**Finding the strain along [100] under uniaxial stress that gives SiGeO4 (Cmmm) a chosen mean nearest-neighbour distance**

Here we search for one setting. What strain along [100] under uniaxial stress brings the mean nearest-neighbour distance of SiGeO4 (Cmmm) to 1.803 Å? We accept any result within 0.001 Å. The runs use VASP with PBEsol. Our choice is limited to -1.5, -0.75, 0, +0.75 and +1.5 %. Any other setting is outside what we can compute.

First try: 0 %. This gives 1.809 Å. Physics tells us that stretching a crystal usually moves its atoms apart. The value is too high, so we step to -0.75 %. The result is 1.803 Å. The result lies within the tolerance. The search is over after two runs.